### The strain along [0001] under uniaxial stress that gives SrCuSb (P6_3/mmc) a chosen transverse strain

Runs with revPBE in SIESTA search for the strain along [0001] under uniaxial stress that brings the transverse strain of SrCuSb (P6_3/mmc) to −0.28 %, within 0.03 %. Runs are possible only at -2, -1, +1 and +2 %.

The first run, at +1 %, gives −0.14 %. Current value: too high. It is known that a crystal that is stretched in one direction usually shrinks across it. Accordingly, +2 % comes next and gives −0.27 %. Close enough to −0.28 %. The search stops after two runs.